### Finding the strain along [0001] under uniaxial stress that gives Sn3Se5S (P3m1) a chosen minimum direct gap

HSEsol calculations in VASP are used to find the strain along [0001] under uniaxial stress at which the minimum direct gap of Sn3Se5S (P3m1) equals 1.38 eV to within 0.01 eV. The atomic positions and cell shapes had already been relaxed with PBE+D3(BJ), not with the method used for these calculations. Runs are available at -4.5, -3, -1.5 and 0 % and at no other settings.

A first calculation at -3 % returns 1.33 eV.

This is too low. With a single run we cannot tell which direction to move, so a second run is made at -1.5 %. It gives 1.38 eV. This is within the tolerance, so the search is complete.